### Finding a crystal with a set work function among films with (010) faces that contain silicon

The question was which of 10 films with (010) faces that contain silicon has a work function of 4.604 eV, within 0.040 eV. We calculated the work function for one candidate at a time with PBE in VASP 6.6.1.

The mean nearest-neighbour distance of each candidate was already known from earlier calculations and is listed below.

```
candidate       crystal structure    film  mean nearest-neighbour distance (Å)
W3Mo2Si10(010)               Fmmm   7.9 Å                               2.5469
LaSi(010)                    Pnma   8.0 Å                               2.7650
CoPdSi2(010)               P2_1/m   4.9 Å                               2.2686
PdWSi(010)                   Pnma   3.6 Å                               2.4231
SiC(010)                       Cm   4.2 Å                               1.6817
TaNbSi2(010)                 Amm2   6.5 Å                               2.5845
HfTiSi4(010)                 Amm2   3.6 Å                               2.4348
CoNiSiGe(010)              P2_1/m   8.1 Å                               2.2608
TiNbSi2(010)                 Immm   9.1 Å                               2.5890
PdPtSi2(010)               Pmc2_1  18.2 Å                               2.4265
```

The choice followed earlier results for films with (010) faces that contain silicon, in which a larger mean nearest-neighbour distance was mostly accompanied by a smaller work function.

The first candidate was TaNbSi2(010), and its work function came out as 4.003 eV.

Since the result was too low, we chose CoPdSi2(010), with a smaller mean nearest-neighbour distance (2.2686 Å). Its result was 4.722 eV.

The value was above the target. We moved to a larger mean nearest-neighbour distance and took PdWSi(010) (2.4231 Å), which gave 4.630 eV.

This was the crystal we were looking for, so the search ended after three runs.